Task: find the biaxial strain in the (0001) plane at which MoTeS (R3m) has a density of 7.06 g/cm³ (tolerance 0.02 g/cm³). Method: PET-OMat-S+D3(BJ), in UPET. Runs can be made only at 0, +1.2, +2.4 and +3.6 %.

Starting at +1.2 %: 6.93 g/cm³.
The value so far is too low. Since stretching a crystal usually lowers its density, the next setting is 0 %, on the side this indicates. It gives 7.05 g/cm³.
This is close enough to the target, and the search ends here after two runs.